### Among crystals of space group I-4, a crystal with the wanted density

The task is to find, among 12 crystals of space group I-4, a crystal with a density of 4.4 g/cm³ within 0.1 g/cm³. We calculate one candidate after another with SCAN+rVV10, using VASP 6.6.1. We already know the mean atomic mass of all candidates, as the following table shows.

```
candidate,mean atomic mass (u)
SiSnPb2P4,85.6
Mg2GeSnAs4,67.5
Ga4InSb4P,91.2
InAu2BSe4,104.4
InAgAuBSe4,93.3
CuAu2PS4,77.1
InB4Sb4P,67.6
HfSi5N8,30.8
AlGaTe5,105.0
Al4InSb4P,74.1
Li2CuPS4,29.6
Mg2GeSnP4,45.5
```

Earlier results show a trend for crystals of space group I-4. When their mean atomic mass is higher, their density is mostly higher as well, so I let this guide the choice.

For the first candidate, Ga4InSb4P, we obtain 5.5 g/cm³.

Since the last value is too high, the next candidate is Al4InSb4P, with a lower mean atomic mass of 74.1 u. We obtain 4.4 g/cm³.

The result falls within the tolerance, so this is the crystal the search is after.